This entry records a search for the pressure at which LaSc2SbO6 (R32) has a lattice parameter a of 5.61 Å, to within 0.01 Å. All runs use PBEsol in VASP 6.6.1. The accessible settings are limited to 0, 4, 8, 12 and 16 GPa, and the answer is therefore confined to these values.

The initial run at 4 GPa returned 5.67 Å. Since the value so far is too high and pressure usually shortens the lattice parameters, the search continued with 12 GPa. This run gave 5.61 Å. The target is thus met within the tolerance, and the search concludes.